Setting the density of TaNb2P3 (Fdd2) through the choice of biaxial strain in the (001) plane

Find the biaxial strain in the (001) plane for which the density of TaNb2P3 (Fdd2) is 8.270 g/cm³, to within 0.010 g/cm³. The density comes from PBEsol calculations in VASP 6.6.1. The available settings are -0.75, 0, +0.75 and +1.5 %. There are no runs at any other setting.

First run, at 0 %: 8.203 g/cm³. We know that stretching a crystal usually lowers its density. With the current value too low, that points to −0.75 %, and the run there gives 8.266 g/cm³. That is close enough to 8.270 g/cm³, within the tolerance, so the search ends after two runs.